Which of these 12 crystals that contain gallium has an effective electron mass of 0.439 mₑ, within 0.010 mₑ? We calculate the effective electron mass one candidate at a time with r2SCAN+SOC in the unnamed code. From previous calculations we know the minimum direct gap for every candidate. Here they are:

```
candidate           minimum direct gap (eV)
LiGaS2 (I-42d)                        3.620
GaN (wurtzite)                        2.349
K2GaBO4 (F-43m)                       4.216
Al2GaSb2As (Cm)                       1.210
Mg2GaAgTe4 (I-42m)                    1.528
NaGaSnS4 (I-4)                        2.896
GaAuSnS4 (I-4)                        1.154
GaCu2BSe4 (I-4)                       1.260
LiGaSnS4 (I-4)                        2.747
Sc3Ga5N8 (P3m1)                       2.479
Ga5In3N8 (P3m1)                       0.741
GaAgSnS4 (I-4)                        1.945
```

We lean on earlier results for crystals that contain gallium, in which a larger minimum direct gap mostly goes together with a larger effective electron mass.

The search opens with Mg2GaAgTe4. Its effective electron mass is 0.162 mₑ.

The value is too low, so we went for K2GaBO4, which has a larger minimum direct gap of 4.216 eV. It gives 0.438 mₑ.

This meets the target: K2GaBO4 comes out at 0.438 mₑ, after two runs.